Question: what strain along [111] under uniaxial stress gives CoSi2 (fluorite) a volume per atom of 12.28 Å³, within 0.01 Å³? Runs at several settings with LDA in CP2K answer it. The available settings are -1.2, 0, +1.2 and +2.4 %. Runs at other values are not possible.

The first run, at 0 %, gives 12.22 Å³.

So far the result is too low. From physics we know that stretching a crystal usually gives it more volume. Following that, the next run is at +2.4 %, which gives 12.35 Å³.

The linear estimate from the last two runs is about +1.1 %. The nearest setting that can be used is +1.2 %. It gives 12.28 Å³.

The result falls within the tolerance. No further runs are needed.